Screening of crystals of space group Cm for maximum zone-centre phonon frequency without LO shift

This memo describes a search among 12 crystals of space group Cm for one with a maximum zone-centre phonon frequency without LO shift of 168.64 cm⁻¹, within 20.00 cm⁻¹. Candidates are calculated one by one with PET-MAD-S 1.6 in UPET. For each candidate, the bulk modulus is already known from previous calculations and is listed below.

| candidate | bulk modulus (GPa) |
|---|---|
| Cd4Hg3Te6Se | 39 |
| Sn4Se5S3 | 42 |
| Zn6Te5Se | 49 |
| Zr5HfC3N3 | 220 |
| Sn2Bi2Te5 | 29 |
| Ta2Nb2CN3 | 275 |
| B4SbAsP2 | 141 |
| NbW2SiGe5 | 162 |
| Zr3HfC2N2 | 222 |
| VWSi3Ge | 181 |
| W3MoSi7Ge | 196 |
| Si2Ge3C5 | 185 |

Previous results for crystals of space group Cm suggest that a higher bulk modulus is mostly accompanied by a higher maximum zone-centre phonon frequency without LO shift. The next candidate is chosen on this basis. Starting with Sn2Bi2Te5, the calculation yields a maximum zone-centre phonon frequency without LO shift of 125.17 cm⁻¹. With the result too low, a candidate with a higher bulk modulus is selected, namely Cd4Hg3Te6Se at 39 GPa. It yields 167.08 cm⁻¹. This crystal meets the target of 168.64 cm⁻¹ within the tolerance and is the one sought.